## Screening crystals of space group Pm by effective electron mass

Among 8 crystals of space group Pm, one with an effective electron mass of 0.084 mₑ is sought. The tolerance is 0.010 mₑ. Candidates are calculated one after the other with PW91 in GPAW 26.7.0. Relaxation of the structures was done first, with r2SCAN.

Earlier calculations give the band gap of each candidate. The table lists them.

```json
[
  {"candidate": "Zn4Cd4Te5Se3", "band gap (eV)": 0.58},
  {"candidate": "Mg3ZnCd4Te5Se3", "band gap (eV)": 0.91},
  {"candidate": "AlGaInBP4", "band gap (eV)": 0.75},
  {"candidate": "Ge2Sn6Te2Se5S", "band gap (eV)": 0.79},
  {"candidate": "Mg2Zn2Cd4Te5Se3", "band gap (eV)": 0.72},
  {"candidate": "TiSn2Pb3O9", "band gap (eV)": 1.77},
  {"candidate": "MgZn3Cd4Te5Se3", "band gap (eV)": 0.68},
  {"candidate": "Mg4Cd4Te5Se3", "band gap (eV)": 1.10}
]
```

Among crystals of space group Pm, a larger band gap mostly goes with a larger effective electron mass. Earlier results show this. The choice of candidate follows from it.

The search starts with Mg3ZnCd4Te5Se3. The result is 0.105 mₑ.

That is too high. The next candidate has a smaller band gap. It is Ge2Sn6Te2Se5S, with a band gap of 0.79 eV. It gives 0.349 mₑ.

Against the rule of thumb, Ge2Sn6Te2Se5S moved the value away from the target. The band gap does not settle everything. The search carries on. Since the value is too high, the next candidate should have a smaller band gap. We chose Zn4Cd4Te5Se3, with 0.58 eV, and found 0.066 mₑ.

Linear estimate: the target lies at a band gap of about 0.59 eV. Among those left, MgZn3Cd4Te5Se3 is closest, with 0.68 eV. It gives 0.079 mₑ.

The match is found. The search ends here, after four runs.